Here is a search problem. For Fe3CoNi4Pd4 (Pmm2), at which biaxial strain in the (001) plane does the mean nearest-neighbour distance come to 2.580 Å within 0.001 Å? The runs use MACE-MPA-0 in MACE. For this exercise, a calculation can be done at -1.6, -0.8, 0, +0.8 and +1.6 %, but not in between or beyond these values.

At 0 %, the first calculation gives 2.599 Å. The current value is too high, and stretching a crystal usually moves its atoms apart. Both together point to −0.8 % as the next setting. Running it gives 2.595 Å. We moved in the right direction, just not far enough. The next run, at −1.6 %, gives 2.579 Å. We are within the tolerance now, and the search stops.

The table below lists every run described above, in the order in which it was made.

<table>
<tr><th>strain (%)</th><th>mean nearest-neighbour distance (Å)</th></tr>
<tr><td>0</td><td>2.599</td></tr>
<tr><td>−0.8</td><td>2.595</td></tr>
<tr><td>−1.6</td><td>2.579</td></tr>
</table>